Of 11 crystals of space group P31m, I want the one whose effective electron mass is 0.537 mₑ, within 0.030 mₑ. Calculations with PBEsol in SIESTA 5.4.2 are done for one candidate at a time.

Earlier calculations already give the band gap for every candidate. These values are collected in the following table.

```
candidate   band gap (eV)
MgZn3Cd2O6           0.70
ScAl2B3N6            3.46
Sc2AlB3N6            2.27
Si5SnC6              2.29
Mg3Si2GeN6           0.75
Al6PN5               3.17
AlGa2Ag3S6           0.97
ZrSi5C6              1.22
Al6P5N               1.42
InB5N6               4.45
Na2SeO               0.40
```

Earlier results for crystals of space group P31m show that those with a larger band gap mostly have a larger effective electron mass. This guides the choice of the next candidate.

The calculation for MgZn3Cd2O6, the first candidate, gives 0.137 mₑ. That is too low, so the next candidate should have a larger band gap: Sc2AlB3N6, with 2.27 eV. It gives 1.195 mₑ. A linear estimate from the last two results gives a band gap of about 1.29 eV. The closest remaining candidate is ZrSi5C6 (1.22 eV). Its result is 0.549 mₑ. So this is the crystal that fits the target of 0.537 mₑ. The search ends after three runs.